## Selecting from crystals that contain oxygen by maximum zone-centre phonon frequency without LO shift

One candidate at a time, the maximum zone-centre phonon frequency without LO shift is calculated with PBE+D3(BJ) in GPAW until one of 12 crystals that contain oxygen gives 783.80 cm⁻¹ within 20.00 cm⁻¹. Volume per atom of each candidate, from earlier calculations:

| candidate | volume per atom (Å³) |
|---|---|
| CaSnO2 (P4mm) | 17.1 |
| MgGeO3 (P4mm) | 11.5 |
| SnO (Pmn2_1) | 18.7 |
| Pb2CO2 (I-4m2) | 16.4 |
| CdO (P4/nmm) | 13.8 |
| SnPbO2 (P4/nmm) | 18.9 |
| WMoO4 (P-6m2) | 11.5 |
| PbO (P4/nmm) | 20.1 |
| Au2SO4 (Fddd) | 16.5 |
| Si2CO2 (I-4m2) | 10.8 |
| Sn2CO2 (I-4m2) | 14.5 |
| SnO (P4/nmm) | 17.3 |

The choice of candidate relies on earlier results for crystals that contain oxygen, in which a larger volume per atom mostly came with a lower maximum zone-centre phonon frequency without LO shift.

1. The first candidate, SnO (P4/nmm), gives 454.21 cm⁻¹.
2. A smaller volume per atom should raise the result. Candidate MgGeO3 (11.5 Å³) gives 776.75 cm⁻¹.

This crystal is the one sought. Search complete.